This search goes through 11 crystals of 5 elements to find a band gap of 0.6 eV, within 0.1 eV. One candidate is calculated at a time, using PBE+D3 in CP2K.

Previous calculations provide the formation energy for all candidates:

```
candidate       structure  formation energy (eV/atom)
LuAlGaInO6             Cm                      -2.411
Al4In8SbAsP10          Cm                      -0.339
Al5In3Sb4As2P2         Cm                      -0.252
Bi4Sb4Te3Se3S6         Pm                      -0.255
Li2Ag2Sn2SbAs3       Fmm2                      -0.160
Bi3SbTe3Se2S           Cm                      -0.261
AlIn5Sb4AsN            Pm                      -0.031
Al3GaSbAs2P            Pm                      -0.393
Cs2GeSnBr3Cl3        Pmmm                      -1.505
Cs2GeSnBr4Cl2        Pmmm                      -1.474
BaSrLi2B6S12           P1                      -1.019
```

For crystals of 5 elements, earlier results show that the band gap is mostly smaller where the formation energy is higher. This helps in choosing which candidate to try.

First comes Li2Ag2Sn2SbAs3, with a band gap of 0.0 eV. The value lies below the target, so the next candidate needs a lower formation energy. Al3GaSbAs2P, with -0.393 eV/atom, gives 0.7 eV. The result meets the target value 0.6 eV. This crystal is the one sought, found after two runs.